The search covers 8 crystals of space group P-4m2. Elastic constant C11 is calculated successively with PET-MAD-S 1.6 in UPET until a value within 10.0 GPa of 221.1 GPa is found.

The mean nearest-neighbour distance of each candidate is known from earlier calculations:

```
candidate    mean nearest-neighbour distance (Å)
SiGeSn6                                     2.71
TaSiC2                                      1.96
Al4Sb3As                                    2.61
Cd4TeSeS2                                   2.61
Ca3Hf3Ge2C2                                 2.45
Y3Si2F                                      2.61
RbInPbP2                                    2.92
TiAlN2                                      1.92
```

Among crystals of space group P-4m2, a larger mean nearest-neighbour distance has mostly gone with a lower elastic constant C11 in earlier results, and the search uses this. The first candidate is TaSiC2. Its elastic constant C11 is 365.6 GPa. This is too high, so a crystal with a larger mean nearest-neighbour distance is next: Al4Sb3As, with 2.61 Å. It gives 100.4 GPa. This is too low, so a crystal with a smaller mean nearest-neighbour distance is next: Ca3Hf3Ge2C2, with 2.45 Å. It gives 186.7 GPa. No untried candidate has a mean nearest-neighbour distance in the interval from 1.96 Å to 2.45 Å, which is where the results so far and the search rule place the wanted crystal. The search therefore ended without finding it. The closest result was 186.7 GPa, obtained for Ca3Hf3Ge2C2.